### Search among crystals of space group R32 that contain oxygen for a set elastic constant C12

Task: find which of 14 crystals of space group R32 that contain oxygen has an elastic constant C12 of 180.1 GPa, within 5.0 GPa. The elastic constant C12 is calculated for one candidate at a time, with MACE-MPA-0 in MACE 0.3.16.

Mean nearest-neighbour distance for each candidate, known from earlier calculations:

| candidate | mean nearest-neighbour distance (Å) |
|---|---|
| ScIn3O6 | 2.126 |
| Ta2InCuO6 | 2.106 |
| Sc2PbB2O7 | 1.614 |
| ScFeO3 | 2.040 |
| LiAgBi2O6 | 2.108 |
| TiFeO3 | 2.007 |
| YAl2BO6 | 1.703 |
| CrBiO3 | 2.118 |
| ScInO3 | 2.120 |
| Ga3InB4O12 | 1.515 |
| VCrO3 | 2.018 |
| YInO3 | 2.209 |
| CuSnO3 | 2.050 |
| CdSnO3 | 2.133 |

For crystals of space group R32 that contain oxygen, earlier results show a trend: those with a larger mean nearest-neighbour distance mostly have a lower elastic constant C12. The search uses this.

The first run is on ScIn3O6. It gives 133.7 GPa. Too low. Next is a crystal with a smaller mean nearest-neighbour distance: TiFeO3, at 2.007 Å. It gives 146.2 GPa. Linear estimate from the last two results: mean nearest-neighbour distance near 1.684 Å. Closest remaining candidate: YAl2BO6, at 1.703 Å. Result: 232.4 GPa. Search closed. Based on the results so far and the search rule, the target crystal should have a mean nearest-neighbour distance between 1.703 Å and 2.007 Å. No untried candidate falls in that range. The closest result was that of TiFeO3, at 146.2 GPa.